Screening crystals that contain germanium for a target formation energy

The search covers 11 crystals that contain germanium. The target is a formation energy of 0.1424 eV/atom with a tolerance of 0.0300 eV/atom, and each candidate is calculated singly with PBE in CP2K.

Previous calculations have determined the volume per atom of all candidates. The table gives these results.

```
candidate	volume per atom (Å³)
Si3Ge3Sn4 (R3m)	27.8
TaSi2Ge3 (P3m1)	23.0
Ge3Sn (P2/m)	27.3
Ni2Pd2SiGe3 (Pm)	15.0
Hf2GeN4 (P2_1/m)	14.8
SiGe2Sn (P-4m2)	26.0
Si10GeC (Cm)	18.8
Pd2SiGe (P4/mmm)	15.3
TiNiGe (Pnma)	14.1
SiGeSn (C2/m)	26.5
ZrSi3Ge3C (R3m)	19.1
```

In crystals that contain germanium, the formation energy has mostly increased with the volume per atom in earlier results. The search relies on this tendency when choosing candidates. First, TiNiGe is examined. Its formation energy is −0.6432 eV/atom. The value falls short of the target, so the search moves to a larger volume per atom. The next candidate, TaSi2Ge3, has 23.0 Å³. It yields 0.4352 eV/atom. A linear estimate based on the two most recent results suggests a volume per atom of about 20.6 Å³. The nearest remaining crystal is ZrSi3Ge3C, whose volume per atom is 19.1 Å³. It gives 0.2060 eV/atom. Fitting a straight line through the last two results points to a volume per atom of about 18.0 Å³. Si10GeC is the closest candidate left, at 18.8 Å³, and gives 0.1609 eV/atom. This is the crystal that was looked for. No further candidate needs to be examined.